A target lattice parameter b of 9.24 Å for Sc2AlIn3N6 (C2/m), within 0.02 Å, is approached by varying the share of In replaced by Ga, with each run computed using LDA in Quantum ESPRESSO 7.5. Only the settings 0, 33.3, 66.7 and 100 % were accessible to the calculations.

The first run, at 100 %, gives 9.09 Å. The value from the first run at an extreme setting was found to be too low, which left settings on one side only. 66.7 % was taken next and gave 9.23 Å. The target of 9.24 Å is thus met within the tolerance, and no further runs were required.